# Finding the biaxial strain in the (001) plane that gives Cd3TeSeS (Imm2) the wanted density

Goal: find the biaxial strain in the (001) plane at which the density of Cd3TeSeS (Imm2) reaches 5.21 g/cm³, within 0.01 g/cm³. Calculations with PBE in GPAW answer this. The settings open to us are limited to -1, 0, +1 and +2 %.

A first calculation at 0 % yields 5.27 g/cm³. Next run: +1 %, chosen because the value is too high and stretching a crystal usually lowers its density. It gives 5.24 g/cm³.

A straight line through the last two runs reaches the target at about +2.0 %. The nearest available setting is +2 %, which gives 5.21 g/cm³. The search ends with this run, as the result lies within the tolerance.